This section determines the strain along [100] under uniaxial stress at which SiGeO4 (Cmmm) attains a mean nearest-neighbour distance of 1.8022 Å, with a tolerance of 0.0010 Å. All runs use revPBE+D3(BJ) in CP2K. The available runs are limited to -2, -1, 0, +1 and +2 %.

Starting at +1 %, we obtain 1.8171 Å. The current value is too high. Since stretching a crystal usually moves its atoms apart, the setting should move accordingly. The next run uses 0 %. Its value is 1.8115 Å. A linear estimate from the last two runs puts the target near -1.7 %. We run at -2 %, the closest available setting, and obtain 1.7940 Å. By a linear estimate, the target lies at about -1.1 %. The closest setting we can use is -1 %, which gives 1.8025 Å. At -1 %, the value of 1.8025 Å lies within the tolerance. The search ends after four runs.